Screening crystals of space group Pm-3m by band gap

Question: which of the 11 crystals of space group Pm-3m reaches a band gap of 3.4 eV, within 0.1 eV? It is answered by calculating one candidate at a time with r2SCAN in GPAW. The crystal structures were relaxed beforehand with another method, PBEsol. For all candidates, the mean atomic mass is given below:

\begin{tabular}{lr}
\hline
candidate & mean atomic mass (u) \\
\hline
YTi3N & 49 \\
Mg3ZnO4 & 25 \\
Ca3ZnO4 & 31 \\
Ti3AlC & 37 \\
ScAl3N4 & 23 \\
Mg3TeC & 43 \\
Na3IO & 42 \\
MgZn3O4 & 36 \\
Sr3ZnO4 & 49 \\
Li8SeO3 & 15 \\
LaSc3As4 & 72 \\
\hline
\end{tabular}

To choose the next candidate, use the trend seen earlier for crystals of space group Pm-3m: those with a higher mean atomic mass mostly have a smaller band gap.

Candidate one, MgZn3O4, has a band gap of 1.8 eV.

Below the target: a lower mean atomic mass is needed, and Li8SeO3, at 15 u, gives 3.4 eV.

The search therefore ends here, after two runs, with the crystal that reaches 3.4 eV.